**Finding the wanted minimum direct gap among films that contain scandium**

Using PBEsol in Quantum ESPRESSO, we calculate the minimum direct gap of 11 films that contain scandium one at a time until one lies within 0.10 eV of 1.35 eV.

For each candidate the mean nearest-neighbour distance is already known from previous calculations, as shown below.

\begin{tabular}{lrrr}
\hline
candidate & crystal structure & film & mean nearest-neighbour distance (Å) \\
\hline
ScAlGaN3(010) & Imm2 & 8.7 Å & 2.07 \\
ScPO4(110) & I4\_1/amd & 4.7 Å & 1.64 \\
Sc3AlN4(010) & P2\_1/m & 6.2 Å & 1.99 \\
YScIn2N4(010) & C2/m & 6.7 Å & 2.15 \\
Sc5InN6(100) & C2/m & 14.3 Å & 2.16 \\
Sc2HfGeO7(010) & Cm & 13.2 Å & 1.88 \\
ScGa2InO6(10-10) & P-3m1 & 8.6 Å & 1.95 \\
Sc2InN3(100) & C2/m & 6.8 Å & 2.23 \\
Sc3AlInN5(010) & Imm2 & 9.0 Å & 2.15 \\
Sc4GaN5(110) & C2/m & 5.9 Å & 1.99 \\
ScAlN2(110) & P4/mmm & 6.4 Å & 2.06 \\
\hline
\end{tabular}

The search is guided by earlier results for films that contain scandium: where the mean nearest-neighbour distance is larger, the minimum direct gap is mostly smaller. We start with ScPO4(110) and obtain a minimum direct gap of 4.25 eV. The value is too high. Sc3AlN4(010), with a larger mean nearest-neighbour distance of 1.99 Å, comes next and gives 1.41 eV. The search ends with this crystal, which meets the target after two runs.